The question is at which biaxial strain in the (0001) plane the minimum direct gap of YScGaN3 (P3m1) reaches 1.73 eV, within 0.02 eV. Calculations with PBE in FLEUR answer it. The geometries come from an earlier relaxation with PBEsol, a separate method. The available settings are limited to -3.6, -2.4, -1.2 and 0 %.

The search starts at 0 %. The result is 1.79 eV.
With the starting setting at the edge of what is available and its result above the target, the search can only proceed in one direction. It moves to -2.4 %, where the calculation returns 1.64 eV.
A straight line through the two latest runs suggests about -1.0 %. The run is made at -1.2 %, the closest available setting. It gives 1.72 eV.
This is within the tolerance of the target. The search stops here.